Looking through crystals of space group F-43m for a given minimum direct gap

This entry searches 11 crystals of space group F-43m for one with a minimum direct gap of 2.137 eV, allowing 0.100 eV. I calculate candidates in turn with PBEsol, using VASP. Below, the candidates are listed with their formation energy, taken from earlier calculations.

| candidate | formation energy (eV/atom) |
|---|---|
| CaLaTiAlO6 | -3.337 |
| HfTiSnPbO6 | -2.469 |
| BaNaCeNbO6 | -2.908 |
| NaLaCo4O8 | -1.549 |
| MgSc4ZnS8 | -1.722 |
| BaCaMgTeO6 | -2.373 |
| MgSc4ZnO8 | -3.192 |
| SrCaTaAlO6 | -3.170 |
| TiMnRhGe | -0.625 |
| MgSc4ZnSe8 | -1.480 |
| SrCaOsH6 | -0.632 |

Among crystals of space group F-43m, the formation energy and the minimum direct gap have mostly moved in opposite directions in earlier results: where the formation energy is higher, the minimum direct gap is usually smaller. The search uses this as a guide.

TiMnRhGe is calculated first and gives 0.193 eV.

Below target. The next choice is HfTiSnPbO6, with a lower formation energy of -2.469 eV/atom, giving 2.021 eV.

Since the value is too low, a lower formation energy is needed. BaNaCeNbO6 has -2.908 eV/atom and gives 2.178 eV.

So this is the crystal that fits the target of 2.137 eV. The search ends after three runs.